### Adjustment of pressure to reach the required density of La (P6_3/mmc)

At which pressure does the density of La (P6_3/mmc) come to 6.35 g/cm³, within 0.02 g/cm³? MACE-MPA-0 calculations in MACE 0.3.16 were used to find out. No runs could be made outside the settings 0, 0.5, 1 and 1.5 GPa.

Run one was done at 0 GPa and gave 6.23 g/cm³. It was known that pressure raises the density. As the current value was too low, the search moved to 0.5 GPa, which gave 6.36 g/cm³. The tolerance was met, and the search ended here.